Which of 9 crystals of space group I4/mmm that contain niobium has a Young's modulus of 118.4 GPa, within 10.0 GPa? We answer this by calculating one candidate at a time with r2SCAN in the unnamed plane-wave code.

The following table gives, for each candidate, the mean nearest-neighbour distance as found in earlier calculations.

\begin{tabular}{lr}
\hline
candidate & mean nearest-neighbour distance (Å) \\
\hline
Hf2Nb2C3 & 2.22 \\
Nb2W2C3 & 2.14 \\
Nb2CuRu & 2.76 \\
NbAl5Pt2 & 2.59 \\
NbAl5Ni2 & 2.49 \\
Nb2W3 & 2.77 \\
Nb2Si2C3 & 2.09 \\
TaNb2 & 2.85 \\
Ti2NbCN2 & 2.13 \\
\hline
\end{tabular}

Earlier results for crystals of space group I4/mmm that contain niobium show that those with a larger mean nearest-neighbour distance mostly have a lower Young's modulus. This guides the choice of the next candidate.

The first calculation, for Ti2NbCN2, gives 499.3 GPa. That is too high, so a crystal with a larger mean nearest-neighbour distance is next: TaNb2, with a mean nearest-neighbour distance of 2.85 Å. It gives 119.8 GPa. The search is complete: this is the crystal we were after, found after two runs.